Here we search for the share of Al replaced by Ga that gives Al2O3 (R-3c) a volume per atom of 8.96 Å³, to within 0.06 Å³. The calculations are done with r2SCAN, using VASP 6.6.1. We cannot choose any setting we like here. The only ones we can run are 0, 25, 50, 75 and 100 %.

The first run, at 50 %, gives 9.06 Å³. This is too high. From one run alone we cannot tell which way to move, so a second run is made at 100 %. It gives 9.72 Å³. That step moved us away from the target. So we turn around and try 25 %, on the other side, which gives 8.78 Å³. Here no available setting gives the target. The neighbouring settings 25 % and 50 % give results on either side of 8.96 Å³, yet both fall outside the tolerance. The nearest result comes from 50 %, which gives 9.06 Å³. If we draw a straight line between the two results, it meets the target at about 41 %.